To find a mean nearest-neighbour distance of 3.185 Å within 0.020 Å among 12 crystals of space group P6_3/mmc that contain tellurium, we calculated the candidates one at a time with PET-MAD-S 1.6 in UPET 0.3.1.

For each candidate, the mean atomic mass is already available:

| candidate | mean atomic mass (u) |
|---|---|
| Mg2AsTe2 | 75.75 |
| BaZrTe3 | 122.27 |
| GaInTe3 | 113.47 |
| CdTe | 120.00 |
| BaTiTe3 | 113.60 |
| ScTe | 86.28 |
| InTe | 121.21 |
| HgTe | 164.09 |
| ZnTe | 96.49 |
| BiTe | 168.29 |
| MgTe | 75.95 |
| CuTe | 95.57 |

For crystals of space group P6_3/mmc that contain tellurium, earlier results point to a rule: a higher mean atomic mass usually means a larger mean nearest-neighbour distance. That guides the choice of candidates.

The first candidate is ZnTe, with a mean nearest-neighbour distance of 2.589 Å.

That is too low, so next comes a crystal with a higher mean atomic mass: BiTe, at 168.29 u. It gives 3.178 Å.

That matches the target of 3.185 Å, so the search ends here.